A target mean nearest-neighbour distance among crystals of space group Immm

Among 16 crystals of space group Immm, one with a mean nearest-neighbour distance of 2.7608 Å is sought, within 0.0400 Å. The mean nearest-neighbour distance comes from r2SCAN+rVV10 runs in VASP 6.6.1, one candidate after the other. Each candidate's mean atomic mass, known beforehand, is given below.

| candidate | mean atomic mass (u) |
|---|---|
| MgCd2S3 | 57.6 |
| MgPb2S3 | 89.1 |
| SiGe2SnO8 | 35.0 |
| SiSnPb2O8 | 57.4 |
| SiGe3O8 | 31.2 |
| MgBe3C8 | 12.3 |
| SiGeSn2O8 | 38.8 |
| Li2PdO2 | 30.5 |
| AlW3 | 144.6 |
| Sc2AlN3 | 26.5 |
| SnPb2Se2S | 120.5 |
| CuBiO2 | 76.1 |
| Hf2SiSnO8 | 52.6 |
| MgSn2S3 | 59.7 |
| TaPd2 | 131.3 |
| Ag2PdO2 | 70.8 |

The choice is guided by earlier results for crystals of space group Immm: where the mean atomic mass is higher, the mean nearest-neighbour distance is mostly larger as well.

The first candidate is Li2PdO2, with a mean nearest-neighbour distance of 1.9441 Å.

Since the value is too low, MgPb2S3 is tried next for its higher mean atomic mass of 89.1 u. It gives 2.7398 Å.

This is the crystal that was looked for, so the search ends.